A crystal with a formation energy of −0.48 eV/atom, within 0.03 eV/atom, is sought among 11 crystals of three elements. One candidate at a time is calculated with LDA in CP2K.

For all candidates, the mean atomic mass is known in advance, as listed below.

```
candidate,structure,mean atomic mass (u)
SbAsI6,R3,119.76
Al2NiCu,P4/mmm,44.05
ZnGeTe2,R-3m,98.30
ZrCoBi,half-Heusler,119.71
FeAgAs,P4/nmm,79.55
ZrCo2Si2,I4/mmm,53.05
ScBSe3,I-4m2,58.54
TiCo2Bi,Heusler,93.68
CdZnS2,R3m,60.48
In4Se3S,P3m1,91.03
V2Zn2O7,C2/m,31.33
```

We rely on a trend found in earlier results for crystals of three elements. A higher mean atomic mass there mostly comes with a higher formation energy. This trend informs which candidate to try.

Candidate 1 is V2Zn2O7. Its formation energy is −2.26 eV/atom.

Since the value is too low, ZrCoBi is taken next for its higher mean atomic mass of 119.71 u. The result is −0.48 eV/atom.

The crystal therefore meets the target. No further candidates were examined.